Runs with PBEsol in SIESTA 5.4.2 are to find the biaxial strain in the (001) plane at which the mean nearest-neighbour distance of LaAlO3 (cubic perovskite) is 2.0443 Å, within 0.0010 Å. Only -0.5, 0, +0.5 and +1 % are available as settings.

At +1 % the result is 2.0506 Å. The value is too high. Since stretching a crystal usually moves its atoms apart, the next setting is +0.5 %, which gives 2.0487 Å.

A straight line through the last two results points to about -0.66 %. -0.5 % is the nearest setting and gives 2.0398 Å. By a linear estimate the target lies at about +0.01 %. Next run at 0 %, the nearest setting: 2.0469 Å. Between -0.5 % and 0 % the result crosses the target of 2.0443 Å, but both miss the tolerance, and there is no setting between them. Best result: 2.0469 Å, for 0 %. A straight line between the two reaches the target near -0.18 %.

The runs are collected in the table below, earliest first.

```
strain (%),mean nearest-neighbour distance (Å)
1,2.0506
0.5,2.0487
-0.5,2.0398
0,2.0469
```